## Which of the films that contain tellurium has the wanted ionisation energy

Among 10 films that contain tellurium, we look for an ionisation energy of 5.64 eV with a tolerance of 0.04 eV. The ionisation energy of each candidate is calculated with HSE06 in VASP, one at a time. All structures had first been relaxed with LDA. The properties were then calculated with another method. Earlier calculations give the band gap of each candidate, as listed below.

| candidate | crystal structure | film | band gap (eV) |
|---|---|---|---|
| InCuTe2(110) | I-42d | 4.3 Å | 1.8 |
| ScIn3Te2Se2(100) | – | 8 Å, Se at the surface | 1.2 |
| Bi3SbTe5Se(010) | Cm | 8.6 Å | 0.8 |
| CdTe(110) | zinc blende | 9.1 Å | 2.3 |
| ZnTe(110) | zinc blende | 6.4 Å | 2.1 |
| Sc2GeTe2Se2(100) | Imm2 | 8.3 Å | 0.9 |
| CdHgTeS(11-20) | P3m1 | 8.7 Å | 1.9 |
| Cd2TeS(11-20) | P3m1 | 8.6 Å | 2.5 |
| Cd3Te2Se(11-20) | P3m1 | 8.9 Å | 2.3 |
| ScIn3Te2S2(100) | – | 8 Å, S at the surface | 1.3 |

Earlier results for films that contain tellurium show that those with a larger band gap mostly have a higher ionisation energy. This rule guides the choice of the next candidate.

Starting with Sc2GeTe2Se2(100), we obtain 4.61 eV. The result is below the target. The next choice is a crystal with a larger band gap: CdTe(110), at 2.3 eV. It gives 5.73 eV. To lower the result, we choose a smaller band gap. The candidate ZnTe(110) (2.1 eV) gives 5.64 eV. This result is within the tolerance, so this is the crystal being sought.